For LaPd2 (P6/mmm), the question is what biaxial strain in the (0001) plane gives a density of states near the Fermi level of 0.581 states/eV per atom, within 0.005 states/eV per atom. Runs at different settings were calculated in GPAW with PBEsol. Only a fixed set of settings is available for the runs, namely -2, -1, 0, +1 and +2 %.

The first run, at −1 %, gives 0.642 states/eV per atom.

This is higher than the target. To see which direction helps, a second run is made at −2 %, with a result of 0.678 states/eV per atom.

The last two results suggest, using a straight line, that the target lies at about +0.7 %. The run at +1 %, the nearest available setting, gives 0.594 states/eV per atom.

The last step went the right way but not far enough, so the next run goes further, to +2 %. This gives 0.582 states/eV per atom.

Since this lies within the tolerance, no further runs are needed.

The table below lists all the runs described above, in the order in which they were made.

\begin{tabular}{lr}
\hline
strain (\%) & DOS within 0.2 eV of the Fermi level (states/eV per atom) \\
\hline
-1 & 0.642 \\
-2 & 0.678 \\
1 & 0.594 \\
2 & 0.582 \\
\hline
\end{tabular}